The task is to pick from 8 crystals that contain platinum the one whose maximum instantaneous d-shell moment is 1.6 μB, to within 0.1 μB. Each candidate in turn is calculated with PBEsol+DMFT, using w2dynamics. The structures were relaxed beforehand with PBEsol. The DMFT results are for the paramagnetic state at 600 K. Earlier calculations give the maximum lasting d-shell moment of each candidate:

```
candidate           max. lasting moment of a d shell (μB)
Ni2Pt (CdI2 type)                                    0.42
Fe2CoPt (I4/mmm)                                     2.11
CoNi2Pt12 (I4/m)                                     1.55
Fe3Ni2Pt (Pmma)                                      2.36
Ca2NiPtO6 (P-3m1)                                    0.06
Fe6PtGe (P4/mmm)                                     2.02
CoPt3 (Cu3Au type)                                   1.67
PdPtSe4 (P2_1/c)                                     0.06
```

Earlier results for crystals that contain platinum link the two properties: a larger maximum lasting d-shell moment usually means a larger maximum instantaneous d-shell moment. We use this to choose.

PdPtSe4 is tried first. Its maximum instantaneous d-shell moment is 0.9 μB.

The value is too low. Next comes Ni2Pt, whose maximum lasting d-shell moment is larger, at 0.42 μB. It gives 1.1 μB.

With a straight line through the last two results, we expect the target near a maximum lasting d-shell moment of 1.32 μB. We take CoNi2Pt12 (1.55 μB) and get 1.9 μB.

This search found nothing. The target was 1.6 μB. Read with the search rule, the results so far put the maximum lasting d-shell moment of the wanted crystal between 0.42 μB and 1.55 μB. No remaining candidate has a maximum lasting d-shell moment in that range. The nearest result was 1.9 μB, for CoNi2Pt12.